Finding the thickness of a film with (110) faces that gives Na2S (antifluorite) a chosen minimum direct gap

At which thickness of a film with (110) faces does the minimum direct gap of Na2S (antifluorite) come to 2.191 eV, within 0.007 eV? We answer this with LDA calculations in VASP. The search is limited to the settings 6.8, 11.3, 15.8 and 20.3 Å.

A run at 11.3 Å comes first. It returns 2.306 eV. The value is too high. With one run, the direction is unclear. We add a run at 20.3 Å, with result 2.333 eV.

Wrong direction. The next run is at 6.8 Å, on the other side. It returns 2.192 eV. This is within the tolerance. The search ends.